Calculations with Tersoff in LAMMPS were used to find at which biaxial strain in the (001) plane the volume per atom of Si11Ge (P-4m2) came to 20.932 Å³, within 0.030 Å³. The settings open to the runs were limited to 0, +1.2, +2.4 and +3.6 %.

A first run was made at 0 %, giving 20.235 Å³.

At this point the result was too low. It is known that stretching a crystal usually gives it more volume, so the search moved to +2.4 %. This gave 20.700 Å³.

From the last two runs, a linear estimate placed the target near +3.6 %. The closest setting that could be used was +3.6 %, where the value was 20.924 Å³.

The result matched the target of 20.932 Å³ within the tolerance, and no further runs were made.